# Determination of the pressure at which TiBiO3 (cubic perovskite) attains a target volume per atom

The question addressed was at which pressure the volume per atom of TiBiO3 (cubic perovskite) attains 12.17 Å³, within 0.03 Å³. It was answered by SevenNet-l3i5 calculations performed with SevenNet 0.13.0. The accessible settings are restricted to 0, 2, 4 and 8 GPa, and no runs are possible at any other value.

At 0 GPa, a value of 12.32 Å³ was obtained in the first run. A value that is too high has been obtained up to this point. Since pressure lowers the volume per atom, the setting 4 GPa is selected next, and the result is 12.04 Å³.

According to a straight line through the last two runs, the target lies at about 2.1 GPa. The closest setting available, 2 GPa, gave 12.17 Å³. The target of 12.17 Å³ is thus met within the tolerance, and the search is ended after three runs.

The following table lists every run in the sequence in which it was carried out.

| pressure (GPa) | volume per atom (Å³) |
|---|---|
| 0 | 12.32 |
| 4 | 12.04 |
| 2 | 12.17 |